Search over 8 crystals that contain sulfur for a minimum direct gap of 0.953 eV within 0.040 eV. Method: revPBE in VASP, one candidate per run.

Each candidate's formation energy, taken from earlier calculations, is listed below.

| candidate | structure | formation energy (eV/atom) |
|---|---|---|
| Zn5SnS6 | P3m1 | -0.633 |
| Mg4TeS3 | Cm | -1.212 |
| Zn5CdS6 | P3m1 | -0.715 |
| GePb2SeS2 | P3m1 | -0.379 |
| Zn5PbS6 | P3m1 | -0.654 |
| Mg2PbSe2S | P-3m1 | -0.961 |
| MgPb2SeS2 | P3m1 | -0.727 |
| SnPb2SeS2 | P3m1 | -0.465 |

Earlier results for crystals that contain sulfur show that those with a higher formation energy mostly have a smaller minimum direct gap. This guides the choice.

First: SnPb2SeS2, giving 0.368 eV. Too low. Next is MgPb2SeS2, whose formation energy is lower (-0.727 eV/atom). Result: 0.877 eV. Too low, hence Mg2PbSe2S, with formation energy -0.961 eV/atom, which is lower. It gives 1.588 eV. The search closes without a find. Between -0.961 eV/atom and -0.727 eV/atom, where the results and the guiding rule put the formation energy of the wanted crystal, there is no untried candidate. Of all results, the one for MgPb2SeS2 came closest, at 0.877 eV.